The aim is to find, among 8 crystals of four elements, a crystal with a Debye temperature of 628.6 K, allowing 20.0 K. Calculations with PBEsol in VASP are done for one candidate after another.

The following table gives the mean atomic mass, already available for all candidates.

| candidate | structure | mean atomic mass (u) |
|---|---|---|
| NbAg3TeS3 | R3m | 80.04 |
| Sc2AlGa3N6 | P2/m | 34.18 |
| Pb3TeSeS | P3m1 | 143.37 |
| MgHgGe2As4 | I-4 | 83.73 |
| Zn2CdHgS4 | Cm | 71.50 |
| ZnCdSi2As4 | I-4 | 66.71 |
| ScGa2BiO6 | R3 | 48.94 |
| YSc2AlN4 | P4/mmm | 32.73 |

Within crystals of four elements, earlier results link a higher mean atomic mass to a lower Debye temperature in most cases, which offers a guide for the search. For NbAg3TeS3, the first candidate, the calculated Debye temperature is 187.7 K. Since the value is too low, we move to a crystal with a lower mean atomic mass, namely YSc2AlN4 at 32.73 u. Its result is 804.9 K. The last two results, joined by a straight line, point to a mean atomic mass of about 46.24 u. We take ScGa2BiO6, whose mean atomic mass of 48.94 u is closest, and obtain 448.3 K. A straight line through the last two results puts the target at a mean atomic mass of about 40.74 u. Among the remaining candidates, Sc2AlGa3N6 comes nearest, at 34.18 u, and it gives 742.5 K. After four runs, the search closes without finding the crystal it was looking for. Judging from the results and the guiding rule, that crystal should have a mean atomic mass somewhere between 34.18 u and 48.94 u, yet no remaining candidate lies in this interval. The nearest value obtained was 742.5 K, for Sc2AlGa3N6.